# Finding the strain along [1-100] under uniaxial stress at which AlGaAsN (P3m1) has the desired mean nearest-neighbour distance

Calculations with PBEsol, run in VASP, are used to find the strain along [1-100] under uniaxial stress that gives AlGaAsN (P3m1) a mean nearest-neighbour distance of 2.0482 Å within 0.0006 Å. Runs may be made at 0, +1.5, +3 and +4.5 %. No other settings are possible.

The initial run at +1.5 % gives a value of 2.0576 Å.

Too high. With one run only, the direction is unclear, and a second run at 0 % is made. It yields 2.0600 Å.

Going the other way, to +3 %, gives 2.0525 Å.

The last two runs, joined by a straight line, point to about +4.7 %. At +4.5 %, the nearest setting available, the result is 2.0480 Å.

With 2.0480 Å at +4.5 %, the target of 2.0482 Å is met after four runs.